We want the mean nearest-neighbour distance of SnSb (rock salt) to come to 3.0655 Å, within 0.0009 Å, and ask which biaxial strain in the (001) plane achieves this. The answer comes from PBE+D3(BJ) calculations in CP2K. We can carry out runs at 0, +0.8, +1.6 and +2.4 % and at no other settings.

Our first calculation is made at +0.8 %. It gives 3.0627 Å.

This is too low, and a single run does not tell us which way to go. A second run at +1.6 % gives 3.0580 Å.

Drawing a straight line through the last two results, we expect the target at roughly +0.32 %. We run at 0 %, the closest available setting, and obtain 3.0673 Å.

Linear interpolation between 0 % and +0.8 % suggests the target of 3.0655 Å would be reached at about +0.31 %, but that is not one of the available settings. Neither 0 % nor +0.8 % lands within the tolerance. The closer one is 0 %, which gives 3.0673 Å.